# Progress on adjusting strain along [001] under uniaxial stress to bring the mean nearest-neighbour distance of Al3PN2 (Cmc2_1) to a target value

For Al3PN2 (Cmc2_1), the task is to tune the strain along [001] under uniaxial stress until the mean nearest-neighbour distance is 1.990 Å, within 0.001 Å. Each setting is calculated with PBE in VASP 6.6.1. We can run the calculation at -4.5, -3, -1.5 and 0 %, but not at settings between these values.

At 0 %, the starting point, the result is 1.994 Å. Our current value was too high. Physics helps here: stretching a crystal usually moves its atoms apart. That fixes the side of the next setting, -1.5 %, and the run there gave 1.990 Å. The value is within the tolerance, and we stopped the search at this point, after two runs in total.